We search 11 crystals of space group P4mm that contain silver for one with a Fermi velocity of 4.246 ×10⁵ m/s to within 0.200 ×10⁵ m/s, computing each candidate in turn with r2SCAN in the unnamed plane-wave code. For each candidate, the mean nearest-neighbour distance is known from earlier calculations and is listed below.

| candidate | mean nearest-neighbour distance (Å) |
|---|---|
| TiAgRuW | 2.673 |
| AlCu2Ag | 2.546 |
| TiCuAgW | 2.701 |
| NbAlCuAg | 2.642 |
| ZrAlCuAg | 2.680 |
| TiAlAg2 | 2.796 |
| NiCu2Ag | 2.499 |
| TiCuAgRu | 2.587 |
| Cu2AgPt | 2.552 |
| Ti2CuAg | 2.680 |
| TaAlCuAg | 2.641 |

For crystals of space group P4mm that contain silver, a lower Fermi velocity has mostly been found together with a larger mean nearest-neighbour distance, and the selection relies on this. The search begins with TaAlCuAg. Its calculated Fermi velocity is 6.685 ×10⁵ m/s. This is too high, so a crystal with a larger mean nearest-neighbour distance follows: TiCuAgW, with 2.701 Å. It gives 4.222 ×10⁵ m/s. After two runs, this crystal is identified as the one sought.